The aim here is to find the pressure at which the volume per atom of In2SbAs (P3m1) reaches 31.4 Å³, to within 0.1 Å³. This was done with calculations using optB88-vdW in CP2K 2026.2. It should be said that runs could only be carried out at 0, 1.5, 3 and 4.5 GPa, and no intermediate settings were considered.

I started at 4.5 GPa, which gives 30.6 Å³. It is known that pressure lowers the volume per atom. As the result up to this point was too low, this pointed towards 1.5 GPa, which gave 32.3 Å³.

A linear estimate from the last two runs puts the target at roughly 3.1 GPa, so the next run was at 3 GPa, the closest setting available. It gives 31.4 Å³. This lies close enough to the target of 31.4 Å³, and the search was therefore stopped after three runs.